# Screening films that contain oxygen for a prescribed ionisation energy

The aim is to find, among 14 films that contain oxygen, a crystal whose ionisation energy equals 7.405 eV to within 0.100 eV. Candidates are evaluated successively by r2SCAN calculations with GPAW. Previously calculated values of the band gap are available for all candidates and are reported in the table that follows.

```
candidate	crystal structure	film	band gap (eV)
SrWO4(001)	I4_1/a	11.8 Å	4.76
YCrO3(001)	Pnma	10.4 Å	1.36
BiPO4(001)	Cmcm	10.8 Å	4.38
Ta2O5(010)	Cmmm	13.1 Å	1.40
GeO2(001)	P4_12_12	10.8 Å	2.78
Zn2AgBO4(100)	I-42m	11.8 Å	1.06
ZrO2(001)	P4_2/mnm	8.1 Å	3.50
CdO(001)	rock salt	11.8 Å	0.19
KNO3(11-20)	R3m	5.5 Å	3.92
LaVO4(110)	I4_1/amd	7.9 Å	3.27
HfGeO4(010)	Cmmm	13.3 Å	1.94
ScNbO4(001)	P2/c	7.6 Å	3.19
CO2(100)	P4_12_12	8.1 Å	5.38
SrZrO3(100)	Pnma	8.7 Å	4.07
```

Among films that contain oxygen, previous calculations indicate that a larger band gap generally accompanies a higher ionisation energy, and the selection is made accordingly. For the first candidate, ScNbO4(001), the calculation yields 6.769 eV. With the result too low, KNO3(11-20) is selected for its larger band gap (3.92 eV). Its calculated value is 6.413 eV. The result for KNO3(11-20) moved away from the target, contrary to the rule of thumb, indicating that the band gap is not the only factor. The search continues. With the result too low, CO2(100) is selected for its larger band gap (5.38 eV). Its calculated value is 8.698 eV. A straight line through the last two results places the target at a band gap of about 4.55 eV. Among the remaining candidates, BiPO4(001) (4.38 eV) comes closest and gives 7.503 eV. This identifies the crystal sought, and no further candidates need to be examined.